**Si2Ge3 (R3m): adjusting biaxial strain in the (0001) plane to reach a given band gap**

For Si2Ge3 (R3m) I look for the biaxial strain in the (0001) plane that brings the band gap to 0.39 eV within 0.01 eV. The runs are PBE calculations done in VASP. The available settings are limited to -2.4, -1.6, -0.8 and 0 %. No other settings can be run.

Beginning with 0 %, I get 0.45 eV.

I began at an extreme setting, and the value came out too high. That leaves the settings on a single side, and of these I take -0.8 % next. The result is 0.39 eV.

This result lies close enough to 0.39 eV, and the search ends after two runs.